Goal: among 15 crystals that contain indium, find one with a band gap of 1.284 eV, within 0.070 eV. Band gap is calculated one candidate at a time with LDA in CP2K 2026.2. Volume per atom of the candidates, from earlier calculations:

| candidate | volume per atom (Å³) |
|---|---|
| Ga2In2SbAs3 (Amm2) | 26.29 |
| AlIn2AsP2 (P3m1) | 24.03 |
| ScAlIn2N4 (Pm) | 13.50 |
| ScGaInN3 (P2_1) | 13.31 |
| AlInBiAs (R3m) | 29.08 |
| AlIn3Sb3P (R3m) | 29.89 |
| AlGaInN3 (P2_1) | 12.00 |
| In2AsP (R3m) | 26.25 |
| MgInP2C2 (Pmm2) | 16.62 |
| Ga2In4Sb3As3 (C2) | 28.54 |
| Al5InAs2N4 (Cm) | 14.29 |
| AlGa4In3P8 (Pm) | 21.61 |
| Sc4InN5 (R-3m) | 11.19 |
| In4AsP3 (Pmm2) | 25.55 |
| InGe2SbTe5 (P3m1) | 28.30 |

For crystals that contain indium, a larger volume per atom has mostly gone with a smaller band gap in earlier results. That trend steers the selection.

Run 1, ScGaInN3: 2.179 eV. The result is above target, so AlGa4In3P8, with a larger volume per atom of 21.61 Å³, is next. It gives 0.762 eV. Line through the last two results: volume per atom ≈ 18.55 Å³. Nearest candidate left is MgInP2C2 at 16.62 Å³. It gives 0.000 eV. MgInP2C2 moves away from the target despite its volume per atom. The rule of thumb is only rough. Result too low. Next candidate ScAlIn2N4, volume per atom 13.50 Å³, smaller than before. Result 1.311 eV. The result is close enough to 1.284 eV, so this crystal is the one. Search finished.